The strain along [110] under uniaxial stress at which the Fermi velocity of ZrAg (P4/nmm) equals 4.78 ×10⁵ m/s, to within 0.01 ×10⁵ m/s, is found by calculations in VASP 6.6.1 with PBEsol. Only the following settings are available for calculation: 0, +1.2, +2.4 and +3.6 %.

A first calculation at +2.4 % returns 4.65 ×10⁵ m/s. Too low. To find the direction, a second run follows at 0 %, with the result 4.78 ×10⁵ m/s. This meets the target: at 0 %, the value is 4.78 ×10⁵ m/s. The search took two runs.